Target for TiO2 (Pbca): a transverse strain of −1.084 %, within 0.100 %. I change the strain along [010] under uniaxial stress and calculate each setting with PET-OMAD-S+D3(BJ) in UPET. Runs are possible at -3, -1.5, +1.5 and +3 % and at no other setting.

First setting tried: −1.5 %. Result: 0.591 %. So far the result is too high. I know that a crystal that is stretched in one direction usually shrinks across it, so the next setting to try was +1.5 %. It gave −0.574 %.

Drawing a straight line through the last two points puts the target near +2.8 %. At +3 %, the nearest available, the result is −1.126 %. Good enough: the result is within tolerance, and I made three runs in total.